To find the strain along [001] under uniaxial stress at which Mn2FeCo (P4/mmm) has a uniaxial stress of 3.229 GPa (within 0.300 GPa), I ran PBEsol calculations in VASP 6.6.1. We can run the calculations at -2, -1, +1 and +2 % and at no other setting.

The first run, at +1 %, gives 1.562 GPa.

So far the value is too low. The next setting follows from the fact that more stretching needs more tensile stress, which points to +2 %. Its result is 3.027 GPa. That is within the tolerance, so the search stops here.